Search over pressure for TiPt (CsCl type), target mean nearest-neighbour distance 2.707 Å within 0.003 Å, using CHGNet 0.3.0 in the chgnet package. Runs are possible only at 0, 3, 6 and 9 GPa.

At 0 GPa the result is 2.753 Å. Pressure usually brings the atoms closer together. With the value too high, this points to 3 GPa, which gives 2.734 Å. The last two points, joined by a straight line, give about 7.3 GPa. Closest available is 6 GPa, giving 2.716 Å. Not yet there, so further on to 9 GPa: 2.701 Å. No match. The target of 2.707 Å sits between the results for the adjacent settings 6 GPa and 9 GPa, both outside tolerance. 9 GPa is closest with 2.701 Å. A straight line between the two results meets the target at roughly 7.8 GPa.